For ZnSi2GeN4 (I-4), we search for the pressure that yields a density of 4.53 g/cm³, allowing a deviation of 0.01 g/cm³. Each trial is a calculation with MACE-MPA-0 in MACE 0.3.16. In answering it, we can draw only on calculations at 0, 1.5, 3 and 6 GPa, the settings at which runs are possible.

The search opens with a run at 3 GPa, and the result is 4.57 g/cm³. The result up to this point is too high. It is known that pressure raises the density, so the setting has to be shifted accordingly, and with 1.5 GPa the calculation gives 4.53 g/cm³. That is within the tolerance around the target of 4.53 g/cm³, which brings the search to an end.